Among 9 crystals that contain tellurium, a crystal with a density of 4.943 g/cm³ within 0.200 g/cm³ is sought. The candidates are calculated one after another with PW91 in SIESTA 5.4.2. Known values of the mean atomic mass for the candidates are collected in the following table.

```
candidate,structure,mean atomic mass (u)
ZnTe,zinc blende,96.49
InTe2,P-3m1,123.34
Cd4Te3Se,Cm,113.93
TlBiTe2,R-3m,167.14
Sn2Te3Se,Pm,116.53
NaBiTe2,R-3m,121.79
Mg3Cd2TeS4,R3m,55.36
IrTe2,C2/m,149.14
MgTe,wurtzite,75.95
```

Earlier results for crystals that contain tellurium show that those with a higher mean atomic mass mostly have a higher density. This trend was used to guide the choice of candidates. The search is begun with IrTe2, giving 9.911 g/cm³. This result is too high, so a crystal with a lower mean atomic mass is taken next: Mg3Cd2TeS4, with a mean atomic mass of 55.36 u. It gives 3.475 g/cm³. The last two results, joined by a straight line, indicate a mean atomic mass of approximately 76.75 u. The candidate closest to this, MgTe (75.95 u), gives 3.602 g/cm³. The result lies below the target. Accordingly, ZnTe, whose mean atomic mass of 96.49 u is higher, is calculated next and gives 5.494 g/cm³. No further crystal was identified. From the results obtained so far and the rule used to guide the search, the desired crystal is expected to have a mean atomic mass between 75.95 u and 96.49 u, yet none of the remaining candidates falls in this interval. The closest value was found for ZnTe, at 5.494 g/cm³.